The target is a lattice parameter c of 27.2929 Å for CuGe4Te2Se3 (I4mm), within 0.0400 Å. The setting to vary is the pressure. Each run uses PBEsol in VASP 6.6.1. We can run the calculation at 0, 1, 2, 3 and 4 GPa, and at no other setting.

The search begins at 0 GPa. This gives 28.0568 Å.
The value so far is too high. We know that pressure usually shortens the lattice parameters. The next setting is therefore 2 GPa. It gives 27.5975 Å.
A straight line through the last two runs reaches the target at about 3.3 GPa. The nearest available setting is 3 GPa. It gives 27.4188 Å.
From the last two runs, a straight line gives about 3.7 GPa. We take 4 GPa, the nearest setting. It returns 27.2744 Å.
This is within the tolerance. The search ends.

The table lists every run described above, in the order in which it was made.

```
pressure (GPa)    c (Å)
0               28.0568
2               27.5975
3               27.4188
4               27.2744
```